The task is to identify which of 8 crystals that contain silicon reaches a mean nearest-neighbour distance of 1.7191 Å within 0.0300 Å. Calculations with PET-OMat-S in UPET 0.3.1 treat one candidate at a time. The mean atomic mass of each candidate is already known and is listed below.

| candidate | mean atomic mass (u) |
|---|---|
| NiPtIr2Si4 (Pm) | 94 |
| VWSi2Ge2 (Amm2) | 73 |
| Ag3SiP7 (P2_1/m) | 52 |
| GaNi6Si2 (P-62m) | 53 |
| HfSiGe2O8 (Cmm2) | 40 |
| LaIr2Si2 (I4/mmm) | 116 |
| NiRuSi4 (P4/nmm) | 45 |
| SnSiO4 (P2) | 35 |

Earlier results for crystals that contain silicon show that those with a higher mean atomic mass mostly have a larger mean nearest-neighbour distance. This guides the choice of candidates. The search starts with GaNi6Si2, whose mean nearest-neighbour distance comes out as 2.3663 Å. The result lies above the target. The search therefore moves to SnSiO4, whose mean atomic mass is lower at 35 u, and obtains 1.7278 Å. This is the crystal that was looked for, and the search ends.